The goal is the biaxial strain in the (100) plane that brings the mean nearest-neighbour distance of ZrTi3O8 (Cm) to 1.873 Å, within 0.001 Å. We calculate with PBE in VASP. A run is possible at -3, -2, -1 and 0 %, and at no setting in between or beyond.

At 0 %, the first calculation yields 1.892 Å. The value so far is too high. Since stretching a crystal usually moves its atoms apart, the search moves to -1 %, which gives 1.886 Å. A linear estimate from the last two runs puts the target near -3.2 %. We run at -3 %, the closest setting available, and obtain 1.873 Å. With this result inside the tolerance, the search is complete.